# In-plane stress of SrNbO3 (cubic perovskite) as a function of biaxial strain in the (110) plane

Question: at which biaxial strain in the (110) plane does the in-plane stress of SrNbO3 (cubic perovskite) reach 3.84 GPa, within 0.40 GPa? Answered by calculations with PBE in VASP. The admissible settings are -1.5, -0.75, +0.75 and +1.5 %, and no others.

Starting at −0.75 %: −2.23 GPa. The value is too low. Given that more stretching needs more tensile stress, the appropriate next setting is +0.75 %. The run with +0.75 % gives 2.10 GPa.

The linear estimate is about +1.35 %, and the nearest setting available is +1.5 %. It gives 4.09 GPa. The target is 3.84 GPa, and this result is within the tolerance. Total: three runs.